Of 13 crystals of space group I4/mmm, one with a bulk modulus of 38.75 GPa, within 9.00 GPa, is sought. Each candidate is calculated in turn with r2SCAN in the unnamed plane-wave code.

For each candidate, the mean nearest-neighbour distance is already available from earlier calculations:

```
candidate  mean nearest-neighbour distance (Å)
ThRu2Ge2                                 2.611
Tl4Bi3Sb                                 3.387
NbSi2                                    2.680
ZrCo2Si2                                 2.356
ThOs2Ge2                                 2.624
CrN                                      2.068
LaScPb                                   3.212
Ti2MoN3                                  2.109
Al3Ag                                    2.859
V7Co                                     2.531
BaCu2S2                                  2.566
TaW2                                     2.754
Zr2HfN3                                  2.249
```

Trend for crystals of space group I4/mmm from earlier results: larger mean nearest-neighbour distance, mostly lower bulk modulus. The candidates are chosen accordingly.

1. First, ThOs2Ge2. Result: 177.93 GPa.
2. Since the last result is too high, the next candidate has a larger mean nearest-neighbour distance: LaScPb, at 3.212 Å, giving 56.82 GPa.
3. Linear estimate from the last two results: mean nearest-neighbour distance about 3.300 Å. Closest remaining candidate: Tl4Bi3Sb, at 3.387 Å. Result: 39.50 GPa.

This meets the target of 38.75 GPa, so the search ends with this crystal.